**A chosen effective hole mass sought among crystals that contain selenium**

The question was which of 11 crystals that contain selenium has an effective hole mass of 0.24 mₑ, within 0.01 mₑ. The effective hole mass was calculated with PBEsol in VASP 6.6.1, for one candidate at a time.

The minimum direct gap of each candidate is known from earlier calculations and is listed below.

| candidate | structure | minimum direct gap (eV) |
|---|---|---|
| MgCd5Se4S2 | P3m1 | 0.763 |
| SrCa2Se3 | P-3m1 | 2.731 |
| Na2Si2Se5 | Cmcm | 2.487 |
| Co2SbAsSe2 | P2_1 | 0.571 |
| Mg2HgSe2S | I-4m2 | 1.025 |
| RbInSe2 | R-3m | 1.252 |
| Ba3SeS2 | P-3m1 | 2.053 |
| ScSbTe2Se | Cm | 0.333 |
| Mg3Zn2Se2S3 | R3m | 1.958 |
| Mg6Te5Se | Cmmm | 0.591 |
| Zn5HgSe6 | Pm | 0.586 |

The candidates were chosen with the help of earlier results for crystals that contain selenium, in which a larger minimum direct gap mostly goes together with a larger effective hole mass.

1. The first calculation was done for SrCa2Se3 and gave an effective hole mass of 0.38 mₑ.
2. To bring the result down, Mg3Zn2Se2S3 was taken next, as its minimum direct gap of 1.958 eV is smaller. It gave 0.43 mₑ.
3. The rule of thumb did not hold for Mg3Zn2Se2S3: its result lies further from the target. So more than the minimum direct gap counts, and further candidates were calculated. To bring the result down, Mg2HgSe2S was taken next, as its minimum direct gap of 1.025 eV is smaller. It gave 0.34 mₑ.
4. Too high a result was obtained, and the next candidate, Mg6Te5Se, was picked for its smaller minimum direct gap of 0.591 eV. Its result is 0.31 mₑ.
5. Too high a result was obtained, and the next candidate, ScSbTe2Se, was picked for its smaller minimum direct gap of 0.333 eV. Its result is 0.24 mₑ.

The tolerance is met, so this is the crystal that was being looked for.